# Finding the biaxial strain in the (0001) plane that gives Nb2C (CdI2 type) a wanted maximum zone-centre phonon frequency without LO shift

Question: what biaxial strain in the (0001) plane gives Nb2C (CdI2 type) a maximum zone-centre phonon frequency without LO shift of 519.82 cm⁻¹, within 1.00 cm⁻¹? Runs at several settings with MACE-MPA-0 in MACE 0.3.16 answer it. Possible runs are restricted to the settings 0, +0.8, +1.6 and +2.4 %.

At 0 % the result is 549.50 cm⁻¹. First run: extreme setting, value too high. Only the settings on one side remain, so +0.8 % comes next. Result: 538.01 cm⁻¹. From the last two results, a straight line meets the target at roughly +2.07 %. The run at +2.4 %, the closest available, gives 519.52 cm⁻¹. With this, the target 519.82 cm⁻¹ is met within the tolerance. The search is complete.